# Searching among crystals of space group P-6m2 for a crystal with a chosen density

Calculations at the r2SCAN level in VASP are used here to find, one by one, which of 13 crystals of space group P-6m2 has a density of 13.161 g/cm³, within 0.400 g/cm³.

For all candidates the mean atomic mass is known in advance, as the table shows.

| candidate | mean atomic mass (u) |
|---|---|
| ZrTi2 | 62.32 |
| MgCo6P4 | 45.62 |
| W4MoN5 | 90.13 |
| InAg9Sn2 | 110.26 |
| HfAlRu3N3 | 68.84 |
| In3Br2Cl | 89.95 |
| Y4SbAsS3 | 72.05 |
| Zr3HfN4 | 63.52 |
| BaLiAs | 73.06 |
| Ag3Pd | 107.51 |
| YSc2AlO6 | 30.18 |
| TaNbIr6 | 178.40 |
| W4Mo3N7 | 80.09 |

The choice of candidates draws on earlier results for crystals of space group P-6m2, in which those with a higher mean atomic mass mostly show a higher density.

1. The first candidate is MgCo6P4, with a density of 6.823 g/cm³.
2. Too low. Next is W4MoN5, whose mean atomic mass of 90.13 u is higher, with a result of 14.625 g/cm³.
3. Next, W4Mo3N7 is chosen, since its mean atomic mass of 80.09 u lies nearest to the 81.78 u given by a straight line through the last two results. It gives 13.011 g/cm³.

That matches 13.161 g/cm³ closely enough, so the search stops after three runs.